We looked for a crystal among 9 point defects in crystals that contain lithium whose defect formation energy is 3.89 eV, within 0.20 eV, calculating one candidate at a time using PBE in Quantum ESPRESSO.

Below, each candidate is listed with its outward shift of the neighbours as found in earlier calculations.

```json
[
  {"candidate": "Li3VO4", "crystal structure": "Pmn2_1", "defect": "O vacancy (site 3 of 3), cell of 31 atoms", "mean outward shift of neighbours (Å)": 0.210},
  {"candidate": "LiNbO3", "crystal structure": "R3c", "defect": "Li vacancy, cell of 39 atoms", "mean outward shift of neighbours (Å)": 0.114},
  {"candidate": "LiAl2Ir", "crystal structure": "Heusler", "defect": "Li vacancy, cell of 31 atoms", "mean outward shift of neighbours (Å)": -0.099},
  {"candidate": "Li4In2CdPd", "crystal structure": "R3m", "defect": "Cd-on-Li antisite (site 2 of 4), cell of 32 atoms", "mean outward shift of neighbours (Å)": 0.026},
  {"candidate": "NaLiO", "crystal structure": "P6_3/mmc", "defect": "Na vacancy, cell of 23 atoms", "mean outward shift of neighbours (Å)": -0.088},
  {"candidate": "LiIn", "crystal structure": "CsCl type", "defect": "Li-on-In antisite, cell of 32 atoms", "mean outward shift of neighbours (Å)": 0.002},
  {"candidate": "Li2AuGe", "crystal structure": "F-43m", "defect": "Li vacancy (next to 4 Ge and 4 Li), cell of 31 atoms", "mean outward shift of neighbours (Å)": -0.147},
  {"candidate": "Li6ZnCl8", "crystal structure": "Fm-3m", "defect": "Zn-on-Li antisite, cell of 30 atoms", "mean outward shift of neighbours (Å)": 0.117},
  {"candidate": "NaLiNb2O6", "crystal structure": "R3", "defect": "Na vacancy, cell of 39 atoms", "mean outward shift of neighbours (Å)": 0.064}
]
```

Among point defects in crystals that contain lithium, a larger outward shift of the neighbours has mostly gone with a higher defect formation energy in earlier results, and the search uses this. The search begins with the Li-on-In antisite in LiIn, which gives 0.71 eV. Below the target, so the search turns to a larger outward shift of the neighbours. For the Zn-on-Li antisite in Li6ZnCl8, with an outward shift of the neighbours of 0.117 Å, the result is 3.83 eV. At 3.83 eV, the the Zn-on-Li antisite in Li6ZnCl8 result meets the target, and two runs were needed in all.